Screening crystals of space group P4/mmm that contain oxygen by elastic constant C44

We looked for a crystal among 13 crystals of space group P4/mmm that contain oxygen whose elastic constant C44 is 111.66 GPa, within 3.00 GPa, calculating one candidate at a time using MACE-MPA-0 in MACE.

The mean nearest-neighbour distance of each candidate is known from earlier calculations and listed below.

| candidate | mean nearest-neighbour distance (Å) |
|---|---|
| Ba2CaHf3O9 | 2.2438 |
| NbSnPb2O6 | 2.2142 |
| NaLaTi2O6 | 2.1001 |
| LaTiSO2 | 2.2350 |
| LuYAl2O6 | 1.9901 |
| Sr2HfPbO6 | 2.2525 |
| Ca2AlAuO4 | 2.1633 |
| Sr2VAsO6 | 2.1186 |
| La2ScInO6 | 2.2148 |
| KGdSn2O6 | 2.1948 |
| Sr2TiNbO6 | 2.1462 |
| La3Al2CoO9 | 2.0694 |
| Ag6IClO2 | 2.4559 |

The choice is guided by earlier results for crystals of space group P4/mmm that contain oxygen. In these, crystals with a larger mean nearest-neighbour distance mostly have a lower elastic constant C44.

A first calculation for Ag6IClO2 yields an elastic constant C44 of 7.63 GPa. Since the value is too low, the next candidate should have a smaller mean nearest-neighbour distance. That is Sr2VAsO6, at 2.1186 Å, and it yields 91.90 GPa. A straight line through the last two results puts the target at a mean nearest-neighbour distance of about 2.0395 Å. Of the crystals left, La3Al2CoO9 comes nearest (2.0694 Å), and it gives 111.55 GPa. That matches the target of 111.66 GPa, and the search ends with this crystal.